This section identifies which of 15 crystals of three elements has a minimum direct gap of 2.9 eV, within 0.1 eV. We calculated candidates one by one with PBE in CP2K. The table below lists the formation energy of each candidate from earlier calculations.

```
candidate  structure  formation energy (eV/atom)
ScAgSe2          R3m                      -1.109
LiTaO3          Amm2                      -2.707
SiCO4         P4/nbm                      -0.819
ScInO3            Cm                      -2.455
AlGa2P3           Cm                      -0.528
SrHfO3        P4/mbm                      -3.426
Al4AsP3          R3m                      -0.616
YGa3O6            R3                      -2.168
GaAlAs2          R3m                      -0.426
Li3SbO4       Pmn2_1                      -1.696
Ta3VO10          P-4                      -2.742
HfSi4C5        I-4m2                      -0.152
SnPS3         P2_1/c                      -0.368
Lu2InN3        P-3m1                      -1.133
GaAlN2           R3m                      -0.956
```

The choice of candidates followed a trend from earlier results for crystals of three elements. In these, the minimum direct gap mostly falls as the formation energy rises.

The first calculation, for ScAgSe2, gives 1.4 eV. The result falls short of the target. LiTaO3, with its lower formation energy of -2.707 eV/atom, gives 3.8 eV. A straight line through the last two results puts the target at a formation energy of about -2.108 eV/atom. Of the remaining candidates, YGa3O6 comes nearest (-2.168 eV/atom). It gives 2.8 eV. The result lies within the tolerance. This crystal is the one sought for a target of 2.9 eV, found after three runs.